The thickness of a film with (110) faces at which CsCl (CsCl type) reaches a target minimum direct gap

For CsCl (CsCl type), we search for the thickness of a film with (110) faces at which the minimum direct gap equals 4.555 eV within 0.004 eV. All runs use PBEsol in Quantum ESPRESSO 7.5. Runs are possible at 5.7, 11.5, 17.2 and 23 Å, and at no other setting.

We begin with 17.2 Å. The result is 4.542 eV. Since the value is too low and the direction unknown, we add a run at 23 Å. It returns 4.555 eV. We accept this result, since it falls within the tolerance around the target 4.555 eV. The search ends after two runs.